The task: find the strain along [11-20] under uniaxial stress that gives Se (P3_221) a density of 5.34 g/cm³, within 0.01 g/cm³. We use PBE+D4 in VASP 6.6.1. The available runs use -1.6, -0.8, 0, +0.8 and +1.6 %, and nothing lies in between.

A first run at -0.8 % returns 5.41 g/cm³. The current result is too high. Since stretching a crystal usually lowers its density, the next run moves to +0.8 %, which gives 5.36 g/cm³.

A straight line through the last two runs reaches the target at about +1.44 %. The nearest available setting is +1.6 %, and it gives 5.34 g/cm³. The search ends here, since the result matches 5.34 g/cm³ within the tolerance.

The table lists each of these runs in turn, from first to last.

| strain (%) | density (g/cm³) |
|---|---|
| -0.8 | 5.41 |
| 0.8 | 5.36 |
| 1.6 | 5.34 |